# Searching crystals of space group P-62m for a chosen density

We look for a crystal among 16 crystals of space group P-62m with a density of 2.84 g/cm³. A deviation of up to 0.30 g/cm³ is accepted. Each candidate is calculated separately with the unnamed plane-wave code at the HSE06 level. Known values of mean atomic mass for the candidates:

```
candidate,mean atomic mass (u)
Zr3Ti3SiGe2,65.6
Ca6SeS5,40.0
Pd2Si,80.3
Pt5Mo,178.6
ZrRuSi,73.5
Ta6As5P,124.3
Al2Ir,82.1
Zn6SeS5,52.6
HfTiTe2,120.4
Pd5Mo,104.7
Ti3Nb3SiGe2,66.2
Zr3Al3PdIr2,93.9
Fe5Co,56.4
ZrTiSi,55.7
HfTiSi,84.8
Zr3Al3Cu2Rh,65.0
```

Among crystals of space group P-62m, a higher mean atomic mass mostly goes with a higher density. This comes from earlier results. It helps us pick the next candidate.

For Pd5Mo, the first candidate, we get 11.80 g/cm³. Above target. The next choice is Ca6SeS5, with a lower mean atomic mass of 40.0 u. Its result is 2.77 g/cm³. This crystal matches the target within the tolerance. The search is done.